Which of 13 crystals of two elements has a cohesive energy of 2.2 eV/atom, to within 0.1 eV/atom? We calculate the cohesive energy for one candidate at a time, using RPA@HF in VASP 6.6.1. A separate method, r2SCAN, was used to relax the crystal structures before these calculations were run. The mean atomic mass is already known for all the candidates. It is listed below.

\begin{tabular}{lrr}
\hline
candidate & structure & mean atomic mass (u) \\
\hline
Ga2Se3 & Imm2 & 75.3 \\
AlAs & wurtzite & 51.0 \\
CaTe & NiAs type & 83.8 \\
SiN & Pnnm & 21.0 \\
AlAs & zinc blende & 51.0 \\
GaAs & zinc blende & 72.3 \\
MgTe & NiAs type & 76.0 \\
CaF2 & fluorite & 26.0 \\
ZnTe & zinc blende & 96.5 \\
SrC2 & C2/m & 37.2 \\
BAs & zinc blende & 42.9 \\
AlP & zinc blende & 29.0 \\
BaAs & P-6m2 & 106.1 \\
\hline
\end{tabular}

Earlier results for crystals of two elements show that those with a higher mean atomic mass mostly have a lower cohesive energy. We use this to guide our choice.

Our first calculation is for MgTe, and it gives 2.8 eV/atom.

Too high. Following the rule of thumb, we move to a higher mean atomic mass and try ZnTe (96.5 u), which gives 2.2 eV/atom.

That is close enough to the target of 2.2 eV/atom, so the search ends with this crystal.